Among 11 crystals that contain gallium, one with a band gap of 0.315 eV, within 0.020 eV, is sought. Each candidate gets a separate N12 calculation in VASP. Earlier calculations give the mean nearest-neighbour distance of each candidate:

```
candidate,structure,mean nearest-neighbour distance (Å)
GaAs,Pa-3,2.41
GaAs,wurtzite,2.44
AlGaInAs3,P3m1,2.47
Ga3Fe,P4_2/mnm,2.34
Ga3Ru,P4_2/mnm,2.44
Sc3Al3Ga2Ru,P-62m,2.64
Ga4SbAs3,Cm,2.47
Ga2In2Sb3As,Pmm2,2.65
GaAgSe2,I-42d,2.47
Ga6AsN5,P31m,1.98
GaAs,NiAs type,2.64
```

Among crystals that contain gallium, earlier results link a larger mean nearest-neighbour distance to a smaller band gap in most cases. The search uses this. The search starts with Ga2In2Sb3As, which gives 0.000 eV. This is too low, so the next candidate has a smaller mean nearest-neighbour distance: Ga4SbAs3, at 2.47 Å. It gives 0.000 eV. The value falls short of the target, which points to a smaller mean nearest-neighbour distance. Ga3Fe, with 2.34 Å, gives 0.311 eV. This crystal fits the target, and no further candidates are needed.